Using HSE06@PBE in GPAW, I looked for the strain along the line at right angles to a shortest lattice vector under uniaxial stress that brings the minimum direct gap of GeSnBi4Te8 (single layer) to 1.211 eV, to within 0.010 eV. The structures used here come from an earlier relaxation with PBE, not with the method used for these values. I should say that runs are possible at 0, +0.75, +1.5 and +3 % and at nothing in between.

Starting at 0 %, the result was 1.278 eV.

The first run was at one end of the available settings, and its result came out too high. That leaves only the settings on one side, so the next run used +0.75 %, which gives 1.260 eV.

A straight line through the last two runs reaches the target at about +2.79 %. The nearest setting available is +3 %, which gave 1.172 eV.

Drawing a straight line through the last two results puts the target at roughly +2.00 %. The closest setting I could use was +1.5 %, and it gave 1.235 eV.

+1.5 % and +3 % are neighbouring settings, and the target of 1.211 eV lies between their results, but neither comes within the tolerance. The closer of the two is +1.5 %, at 1.235 eV. A straight line between the two results would reach 1.211 eV at about +2.07 %.

Here are all the runs described above, in the order I made them.

\begin{tabular}{lr}
\hline
strain (\%) & minimum direct gap (eV) \\
\hline
0 & 1.278 \\
0.75 & 1.260 \\
3 & 1.172 \\
1.5 & 1.235 \\
\hline
\end{tabular}